Finding the biaxial strain in the (001) plane that gives AlFe (CsCl type) the wanted density

Question: at which biaxial strain in the (001) plane does AlFe (CsCl type) reach a density of 5.76 g/cm³, to within 0.01 g/cm³? The answer comes from CHGNet 0.3.0 calculations run in the chgnet package. Keep in mind that results exist only at -1.2, 0, +1.2 and +2.4 %.

The first run, at 0 %, gives 5.82 g/cm³. The value so far is too high. Since stretching a crystal usually lowers its density, the next setting to try is +2.4 %, which gives 5.68 g/cm³. Drawing a straight line through the last two results puts the target near +1.0 %. The nearest setting we can use is +1.2 %, with a result of 5.76 g/cm³. This is close enough to the target of 5.76 g/cm³, and the search ends after three runs.